Screening of crystals that contain phosphorus for a target elastic constant C13

It was to be determined which of 12 crystals that contain phosphorus has an elastic constant C13 of 46 GPa within 3 GPa. Candidates were calculated one after the other using SevenNet 0.13.0 at the SevenNet-l3i5 level.

For each candidate, the mean nearest-neighbour distance was determined in earlier calculations. These values are listed in the following table.

| candidate | structure | mean nearest-neighbour distance (Å) |
|---|---|---|
| Ga4SbAs2P | R3m | 2.4637 |
| Al3P3N8 | P-6 | 1.6816 |
| Al8SbAs3P4 | R3m | 2.4202 |
| Ga6As5P | P3m1 | 2.4570 |
| Al2PN | P3m1 | 2.0097 |
| Sr2NbPO6 | P4/mmm | 2.0846 |
| Al4AsP3 | R3m | 2.3871 |
| Cs2AgPBr6 | P4/mmm | 2.8765 |
| In2TlP3 | P3m1 | 2.5815 |
| Ba3ZnP2O | P4/mmm | 2.4893 |
| ZrCoP | P-62m | 2.4664 |
| Mg2SnPI3 | P4/mmm | 2.9275 |

Earlier results for crystals that contain phosphorus show that those with a larger mean nearest-neighbour distance mostly have a lower elastic constant C13. This is used to guide the choice of candidates. The calculations began with Al2PN, whose elastic constant C13 came out as 67 GPa. Since the last result was too high, a candidate with a larger mean nearest-neighbour distance was taken. For Sr2NbPO6 (2.0846 Å), 84 GPa was obtained. Contrary to the rule of thumb, the result for Sr2NbPO6 departed from the target. The mean nearest-neighbour distance alone is thus insufficient as a guide, and the search was continued. A result above the target was obtained, so Al8SbAs3P4 was selected, having a larger mean nearest-neighbour distance of 2.4202 Å. The calculation gave 38 GPa. Drawing a straight line through the previous two results pointed to a mean nearest-neighbour distance of about 2.3618 Å. Among those left, Al4AsP3 (2.3871 Å) was closest. Its result was 45 GPa. The target of 46 GPa is thus met within the tolerance, and the search is concluded after four runs.